**Crystals that contain germanium screened by minimum direct gap**

Which of 12 crystals that contain germanium has a minimum direct gap of 3.0 eV, within 0.1 eV? The minimum direct gap is calculated with LDA in SIESTA, one candidate at a time.

Earlier calculations give the volume per atom for each candidate, as listed below.

\begin{tabular}{lrr}
\hline
candidate & structure & volume per atom (Å³) \\
\hline
SiGe2SnO8 & Pmmm & 9.674 \\
Si2GeN4 & P2\_1/m & 10.954 \\
Zn4SiGeO8 & I-4 & 11.155 \\
Hf2SiGeO8 & I-4 & 9.695 \\
SiGeO4 & I4\_1md & 8.516 \\
GeO2 & P6\_222 & 16.003 \\
GeBi2Te4 & R-3m & 31.220 \\
AlGe2SbSe5 & P3m1 & 22.612 \\
GeSn6C5 & P31m & 17.536 \\
Si2GeSn & P-4m2 & 23.764 \\
GeC & zinc blende & 11.844 \\
GeSnO4 & Cmmm & 10.776 \\
\hline
\end{tabular}

The search relies on a trend seen in earlier results for crystals that contain germanium. Those with a larger volume per atom mostly have a smaller minimum direct gap. The first candidate is Hf2SiGeO8. Its minimum direct gap comes out as 4.6 eV. That is too high, so the next candidate has a larger volume per atom: GeSn6C5, with 17.536 Å³. It gives 0.3 eV. By a linear estimate from the last two results, the target lies near a volume per atom of 12.613 Å³. The closest candidate left is GeC (11.844 Å³). It gives 3.7 eV. Since the value is too high, GeO2 is chosen next for its larger volume per atom, 16.003 Å³. It gives 3.0 eV. This is the crystal the search was aiming for.